# The biaxial strain in the (001) plane at which ZnPdRuPb (P4mm) reaches the wanted strain normal to the plane

For ZnPdRuPb (P4mm), we want a strain normal to the plane of 1.536 % (within 0.200 %) and ask which biaxial strain in the (001) plane gives it. Calculations with PBEsol in the unnamed code were used to find out. The calculations could be done at -1.6, -0.8, +0.8 and +1.6 % only.

We started at -0.8 % and got 0.914 %. Since a crystal that is stretched in a plane usually gets thinner across it and our value was too low, it made sense to try -1.6 % next. That run gave 2.047 %. The target of 1.536 % lies between the results for -1.6 % and -0.8 %, which are neighbouring settings, but neither result is within the tolerance. The closest one is -1.6 % with 2.047 %. A straight line between the two results would reach the target at about -1.24 %.